Finding which of the crystals that contain niobium reach a wanted mean nearest-neighbour distance

The aim is to find which of 13 crystals that contain niobium has a mean nearest-neighbour distance of 2.485 Å, within 0.030 Å. The mean nearest-neighbour distance is calculated for one candidate at a time, with PBEsol in the unnamed plane-wave code.

Each candidate's mean atomic mass is already available. The values are given below.

```
candidate     structure  mean atomic mass (u)
TaNbMo2          P4/mmm                   116
HfTa2Nb2C5           P1                    79
Ta3NbO8              Cm                    64
NbTlO4             P2/c                    60
NbMoSi3C5            Cm                    33
NbRu3        Cu3Au type                    99
TaNb3B4           Pm-3m                    63
TaNbAg2          P4/mmm                   122
Ti3Nb3SiGe2       P-62m                    66
TaNbVN3             P-6                    61
NbVO4             P-4m2                    35
NbMnO4             P2/c                    35
Nb5WSi4          P4/mmm                    76
```

For crystals that contain niobium, earlier results link mean atomic mass and mean nearest-neighbour distance. Those with a higher mean atomic mass mostly have a larger mean nearest-neighbour distance. This relation guides the choice.

The first candidate, NbMnO4, gives 1.935 Å.

A result that is too low calls for a higher mean atomic mass. The candidate HfTa2Nb2C5 has 79 u. It yields 2.216 Å.

Line through the last two results: mean atomic mass ≈ 121 u. Nearest candidate left is TaNbAg2 at 122 u. It gives 2.770 Å.

A straight line through the last two points indicates a mean atomic mass of about 100 u, and NbRu3, whose mean atomic mass of 99 u is the nearest among the rest, returns 2.723 Å.

The four runs did not yield a crystal that meets the target of 2.485 Å. On the basis of the results and the search rule, such a crystal would have a mean atomic mass between 79 u and 99 u. There is no remaining candidate in that range. The closest value obtained was 2.723 Å, for NbRu3.